The question is at which biaxial strain in the (0001) plane the maximum zone-centre phonon frequency without LO shift of Y (hcp) comes to 154.4 cm⁻¹, within 1.0 cm⁻¹. It is settled by PET-OMat-S calculations run in UPET. Calculations are available at -1.2, 0, +1.2 and +2.4 % and at no other settings.

First run at 0 % gives 141.0 cm⁻¹. This falls short, and the right direction is not yet known. A second run at +2.4 % gives 155.0 cm⁻¹. The search ends with this run, as the result lies within the tolerance. Interpolated between runs, the point of exactly 154.4 cm⁻¹ lies near +2.30 %.